Searching crystals that contain oxygen for a chosen density

We looked among 12 crystals that contain oxygen for one whose density came to 7.71 g/cm³, within 0.20 g/cm³, calculating one candidate after another with SevenNet-0 in SevenNet.

For each candidate, the mean atomic mass was known beforehand:

| candidate | structure | mean atomic mass (u) |
|---|---|---|
| Bi4PClO4 | C2/m | 96.6 |
| CaZnCd2O4 | Pm | 49.3 |
| EuTiO3 | cubic perovskite | 49.6 |
| Ba2CdB6O12 | R-3 | 30.7 |
| HfNbPb2O6 | Fm-3m | 78.2 |
| Sr2MgPdO4 | P4/mmm | 46.2 |
| NdCoO3 | cubic perovskite | 50.2 |
| Li4TaAlO6 | Amm2 | 27.6 |
| ZrHfTi2O8 | P-1 | 41.1 |
| ZrGe2SnO6 | I4mm | 45.1 |
| ZrHfO4 | Pmmn | 55.6 |
| La3YO6 | Pm | 60.2 |

Among crystals that contain oxygen, a higher mean atomic mass had mostly gone together with a higher density in earlier results. The search made use of this.

The search began with HfNbPb2O6, which gave 9.19 g/cm³.

The value was too high, pointing to a lower mean atomic mass. The next candidate, ZrHfO4 with 55.6 u, gave 8.03 g/cm³.

Fitting a straight line to the two latest results gave a mean atomic mass of about 49.4 u. The nearest remaining candidate, CaZnCd2O4 with 49.3 u, yielded 5.11 g/cm³.

According to a linear estimate, the target corresponded to a mean atomic mass of about 54.9 u. The best match left was NdCoO3, at 50.2 u, giving 7.58 g/cm³.

That was close enough to 7.71 g/cm³, so this crystal was the one the search had been looking for. It took four runs.